### Screening crystals that contain hafnium by formation energy

The search covers 11 crystals that contain hafnium. Target: a formation energy of -1.438 eV/atom, within 0.100 eV/atom. Each candidate is calculated in turn, with r2SCAN in VASP 6.6.1.

The mean nearest-neighbour distance of every candidate is known from earlier calculations. It is listed below.

| candidate | structure | mean nearest-neighbour distance (Å) |
|---|---|---|
| Hf2NbWC4 | C2/m | 2.23 |
| HfWSiGe | P2_1/m | 2.58 |
| Zr3Hf2C5 | R-3m | 2.33 |
| ZrHfGeO6 | P3m1 | 2.09 |
| HfAl2PbO6 | R32 | 1.97 |
| HfSiGe | Fdd2 | 2.66 |
| Zr6HfTiN8 | P2/m | 2.25 |
| HfO2 | Pca2_1 | 2.05 |
| HfTaNb4N6 | Amm2 | 2.20 |
| HfTa5C6 | P-3m1 | 2.24 |
| HfTi2TaO8 | Imm2 | 1.98 |

Earlier results for crystals that contain hafnium show a trend. Those with a larger mean nearest-neighbour distance mostly have a higher formation energy. This guides the choice.

Candidate one is HfTa5C6. Result: -0.815 eV/atom.

The value lies above the target. A candidate with a smaller mean nearest-neighbour distance is needed. ZrHfGeO6, at 2.09 Å, gives -2.867 eV/atom.

By a linear estimate, the target lies near a mean nearest-neighbour distance of 2.19 Å. The next candidate is HfTaNb4N6 (2.20 Å), the closest left. It gives -1.429 eV/atom.

This crystal fits the requirement. No further candidates are needed.